Sought: the biaxial strain in the (001) plane at which NaPF6 (Fm-3m) has a volume per atom of 16.17 Å³, within 0.09 Å³. Calculations with PBEsol in GPAW. Calculations can be run at 0, +1.5, +3 and +4.5 % and at no other settings.

At 0 %: 15.11 Å³. +1.5 % comes next, because the value is too low and stretching a crystal usually gives it more volume. It yields 15.52 Å³.

The last two runs, joined by a straight line, put the target near +3.9 %. At +4.5 %, the closest setting available: 16.35 Å³. The runs at +1.5 % and +4.5 % bracket the target. Next, +3 % between them, giving 15.92 Å³. No setting meets the target of 16.17 Å³. The neighbouring settings +3 % and +4.5 % bracket it, but neither is within tolerance. Closest is +4.5 % with 16.35 Å³. A linear interpolation reaches the target at about +3.9 %.